At which biaxial strain in the (0001) plane does W3MoS8 (P-6m2) have an effective electron mass of 0.85 mₑ, within 0.01 mₑ? Calculations with GFN1-xTB in tblite provide the answer. Runs exist for 0, +0.75, +1.5 and +2.25 % and for no other settings, so the question has to be answered on this grid.

The search begins at 0 %, where the value is 0.89 mₑ. Since the first run, made at the end of the range, gave a value that was too high, every setting that could lower it lies on the same side. We take +0.75 % next and find 0.85 mₑ. With this value inside the tolerance, the search is complete after two runs.